Which of 10 crystals of space group Cm has a minimum direct gap of 1.562 eV, to within 0.100 eV? To answer this, the minimum direct gap is calculated for individual candidates in turn, using r2SCAN in VASP. Values of the formation energy from earlier calculations are available for all candidates and are tabulated below.

```
candidate    formation energy (eV/atom)
ZnCd3Se2S2                        -0.79
ScAl4Ga3N8                        -1.29
ScAlO3                            -3.48
AlIn5As6                          -0.42
Zn2Cd3HgS6                        -0.73
Y2SiGeO7                          -3.21
Pb2Sb2Te3S2                       -0.28
Sn2Sb2Te3S2                       -0.18
BaSrAs2O6                         -2.16
AlGaIn2Sb4                        -0.24
```

Among crystals of space group Cm, a higher formation energy has in earlier results mostly gone with a smaller minimum direct gap. The choice of candidates is guided accordingly. The first candidate is ScAl4Ga3N8, whose minimum direct gap comes out as 3.617 eV. Since the result exceeds the target, the next candidate should have a higher formation energy. This is Sn2Sb2Te3S2 (-0.18 eV/atom), which gives 0.388 eV. A linear estimate from the last two results places the target near a formation energy of -0.58 eV/atom. The closest remaining candidate is Zn2Cd3HgS6, at -0.73 eV/atom. Its result is 1.353 eV. Drawing a straight line through the two most recent results gives a formation energy of roughly -0.85 eV/atom. Among those left, ZnCd3Se2S2 (-0.79 eV/atom) is nearest and yields 1.409 eV. After four runs, no untried candidate lies within the expected range of formation energy, which runs from -1.29 eV/atom to -0.79 eV/atom. The nearest value recorded was 1.409 eV, for ZnCd3Se2S2. The search therefore ends here without a result.